**Crystals of two elements screened by density**

Starting from 15 crystals of two elements, candidates were calculated one by one with r2SCAN-L in VASP 6.6.1 to find one with a density of 4.3 g/cm³, within 0.3 g/cm³. Each candidate's mean atomic mass was known beforehand, as listed here.

| candidate | mean atomic mass (u) |
|---|---|
| MoP (NiAs type) | 63.46 |
| AlP (rock salt) | 28.98 |
| AlRu (CsCl type) | 64.03 |
| In2Ir (P4/mmm) | 140.62 |
| Cd2Cu (antifluorite) | 96.12 |
| Nb3Pt (Pm-3n) | 118.45 |
| PtGe2 (Pnnm) | 113.45 |
| GeS2 (P4_12_12) | 45.58 |
| CaMg3 (Fm-3m) | 28.25 |
| GeO2 (rutile) | 34.88 |
| PtSi2 (Pnnm) | 83.75 |
| TiO2 (rutile) | 26.62 |
| InAg2 (Cmcm) | 110.19 |
| Ga2Ru (Fddd) | 80.17 |
| BeO (P4_2/mnm) | 12.51 |

Earlier results for crystals of two elements showed that those with a higher mean atomic mass mostly had a higher density. This guided the choice of candidates.

The first candidate was Ga2Ru, with a density of 9.4 g/cm³. The value exceeded the target, so the search moved to a lower mean atomic mass, taking BeO (12.51 u). It gave 2.9 g/cm³. From the last two results, a straight line pointed to a mean atomic mass of about 27.08 u. The remaining crystal closest to this was TiO2, with 26.62 u. Its result was 4.2 g/cm³. The value was within the tolerance, so this crystal was taken as the result of the search.